Minimum direct gap among crystals that contain vanadium

Calculations with r2SCAN+rVV10 in VASP, done one candidate at a time, are used to find which of 10 crystals that contain vanadium has a minimum direct gap of 2.428 eV within 0.080 eV. Structural relaxation preceded these calculations and was done with PBE.

Each candidate's mean atomic mass, known beforehand, is given in the following table.

```
candidate  structure  mean atomic mass (u)
Mg2VInO6          Cc                 31.04
YMg2VO6           Cc                 28.45
KV2SbO8          R-3                 32.56
Mg2ScVO6          Cc                 24.05
Mg2VAlO6          Cc                 22.25
TaVO5           P2/m                 44.56
LaVO4       I4_1/amd                 42.31
TaVO5             Pm                 44.56
V2CdO6         Fm-3m                 34.48
Li2TaVO6         R-3                 34.18
```

For crystals that contain vanadium, earlier results show that the minimum direct gap is mostly smaller where the mean atomic mass is higher. This rule guides which candidate comes next.

A first calculation, for Mg2ScVO6, yields 2.528 eV. Since the result exceeds the target, YMg2VO6 follows, its mean atomic mass being higher at 28.45 u. The result is 2.497 eV. The search ends here, since this crystal meets the target of 2.428 eV.